Finding the biaxial strain in the (0001) plane that gives Cd3HgSe2S2 (P3m1) the wanted maximum zone-centre phonon frequency without LO shift

At which biaxial strain in the (0001) plane does the maximum zone-centre phonon frequency without LO shift of Cd3HgSe2S2 (P3m1) reach 274.15 cm⁻¹, within 0.60 cm⁻¹? I answer this question with PBEsol calculations in VASP. For this question, I am limited to 0, +1, +2 and +3 %.

The first run, at 0 %, gives 284.05 cm⁻¹. My first run used a setting at the end of the range, and its value came out too high. Only settings on one side remain, so I try +1 % next, which gives 279.33 cm⁻¹. A linear estimate based on the last two runs gives about +2.1 %. Since +2 % is the nearest setting available, I run it and find 276.10 cm⁻¹. If I draw a straight line through the last two results, it meets the target near +2.6 %. I run the closest available setting, +3 %, and obtain 273.03 cm⁻¹. No setting meets the tolerance. The target of 274.15 cm⁻¹ lies between the results for +2 % and +3 %, which are neighbours, but neither is close enough. The closest is +3 %, with 273.03 cm⁻¹. A straight line between the two results reaches the target at about +2.6 %.